Among 8 crystals that contain aluminium, one with a band gap of 1.633 eV, within 0.200 eV, was sought by calculating candidates in sequence with FLEUR MaX-R8.1 and PBEsol. I took the structures from an earlier relaxation with PBE.

The mean atomic mass of each candidate is already known and is listed below.

| candidate | structure | mean atomic mass (u) |
|---|---|---|
| ScAlN2 | P3m1 | 24.99 |
| Al2AsP | Pmc2_1 | 39.96 |
| AlBiO3 | R3c | 56.79 |
| Al4CuPt | P4/mmm | 61.09 |
| AlF3 | R-3c | 20.99 |
| YSc4Al2N7 | C2/m | 30.05 |
| LaLuAl2O6 | I-42m | 46.38 |
| AlAgRhRu | F-43m | 84.71 |

In earlier results for crystals that contain aluminium, those with a higher mean atomic mass mostly had a smaller band gap. I relied on this when choosing the next candidate.

1. A first calculation for ScAlN2 gave 3.072 eV.
2. As the result was above the target, the next candidate needed a higher mean atomic mass. Al2AsP, with 39.96 u, gave 1.574 eV.

With this result inside the tolerance, this crystal is the one sought, found after two runs.